Search among crystals of space group Cm for a wanted density

Among 11 crystals of space group Cm, we looked for a crystal with a density of 5.365 g/cm³, within 0.090 g/cm³. Each candidate was calculated separately with PBEsol in GPAW. The known mean atomic mass of each candidate is given below.

| candidate | mean atomic mass (u) |
|---|---|
| Zn2Cd2TeSe3 | 90 |
| AlGa6As5P2 | 63 |
| CaMg2ZnCd2O6 | 40 |
| CdSnTeSe | 109 |
| AlGaIn8As10 | 88 |
| Mg2Cd6Te3Se4S | 91 |
| CsAuBr2Cl | 105 |
| ScAl3O6 | 22 |
| Ge2SnSe3 | 83 |
| Ge11C | 68 |
| WMo2C3 | 69 |

Among crystals of space group Cm, earlier results indicated that the density was mostly higher where the mean atomic mass was higher. The search was guided by this.

We started with CaMg2ZnCd2O6, which gave 4.683 g/cm³. Because the last result was too low, AlGa6As5P2, with a higher mean atomic mass of 63 u, was calculated next and gave 4.692 g/cm³. Since the value was too low, the next candidate had a higher mean atomic mass. This was Ge11C, with a mean atomic mass of 68 u, and it gave 5.376 g/cm³. That result matched 5.365 g/cm³ within the tolerance, so the search stopped after three runs.